A minimum optical phonon frequency of 147.8 cm⁻¹, within 3.0 cm⁻¹, was sought among 12 crystals that contain manganese by calculating one candidate at a time with PBE in VASP.

The candidates are listed below together with their volume per atom, as determined in earlier calculations.

| candidate | structure | volume per atom (Å³) |
|---|---|---|
| MnAg2Sn | Heusler | 18.790 |
| Ba2MnMoO6 | Fm-3m | 13.998 |
| MnNiCl4 | Cmmm | 20.741 |
| MgMnO2 | R-3m | 10.420 |
| MgMnSe2 | P-3m1 | 20.655 |
| MnTlNi2 | Heusler | 14.436 |
| MnNiSb | half-Heusler | 17.194 |
| HfMn | WC type | 17.898 |
| MnNi2Ge | Heusler | 12.257 |
| MnGaNi2 | Heusler | 12.232 |
| MnHgSi | half-Heusler | 20.413 |
| MnInNi2 | Heusler | 13.922 |

For crystals that contain manganese, earlier results indicate that the minimum optical phonon frequency is mostly lower where the volume per atom is larger. This was taken into account when the candidates were chosen.

The search was begun with MgMnSe2, for which 93.5 cm⁻¹ was obtained.

This result is too low, so a candidate with a smaller volume per atom was taken next: Ba2MnMoO6, with a volume per atom of 13.998 Å³. It gave 82.9 cm⁻¹.

Contrary to expectation, the result for Ba2MnMoO6 lies further from the target, so the volume per atom alone is not decisive. Further candidates were then calculated. A crystal with a smaller volume per atom was needed after this low value, and MgMnO2, at 10.420 Å³, was calculated, giving 146.7 cm⁻¹.

This crystal was therefore identified as the one sought, after three runs.